Target: a mean nearest-neighbour distance of 2.639 Å ± 0.003 Å for TiNbAl6 (C2/m), by adjusting the thickness of a film with (010) faces. Calculations: PET-OMat-S, UPET. Runs are only possible at the settings 3.8, 5.7, 7.6 and 9.5 Å.

At 7.6 Å, the calculation gives 2.692 Å.

Too high, but one run alone gives no direction. A second run at 3.8 Å gives 2.640 Å.

This is within the tolerance, so the search ends.